# Search among crystals that contain lithium for a wanted volume per atom

Calculations with PBE+U in VASP 6.6.1 were run one candidate at a time to find which of 11 crystals that contain lithium had a volume per atom of 21.27 Å³, within 0.50 Å³. The mean atomic mass of each candidate was already known and is listed below.

\begin{tabular}{lrr}
\hline
candidate & structure & mean atomic mass (u) \\
\hline
Li5MnAg3O6 & Cc & 33.95 \\
LiVAs2O7 & P2\_1 & 29.07 \\
Li6Fe5CoO12 & C2/m & 23.82 \\
NaLiMnO3 & Fdd2 & 22.14 \\
Na2LiGdGa8 & P6/mmm & 64.00 \\
Li3TmV4O12 & P1 & 29.28 \\
CsLiMoO4 & F-43m & 42.83 \\
Li2Eu2Hg & P4/mbm & 103.68 \\
LiVSiO4 & Cmcm & 21.42 \\
Li2VAg2O4 & Amm2 & 38.28 \\
Li2Cr6AgO12 & P-3 & 29.80 \\
\hline
\end{tabular}

Previous results for crystals that contain lithium pointed to a larger volume per atom in those with a higher mean atomic mass, and this served as the guide for the search. We started with Li2Eu2Hg, which gave 29.59 Å³. With the result too high, we chose Na2LiGdGa8, whose mean atomic mass of 64.00 u was lower. Its calculation gave 20.96 Å³. This was the crystal in question, found after two runs.